The study seeks the pressure at which Ti2AlC (P6_3/mmc) has a volume per atom of 13.399 Å³, within 0.050 Å³. We run PBE in the unnamed plane-wave code to find it. Runs are available at 0, 3, 6, 9 and 12 GPa and at no other setting.

Our first run uses 12 GPa and returns 12.979 Å³. With the value too low, the study turns to the side that the physics favours, because pressure lowers the volume per atom. It runs 6 GPa and obtains 13.434 Å³. This falls inside the tolerance, and no further run is needed.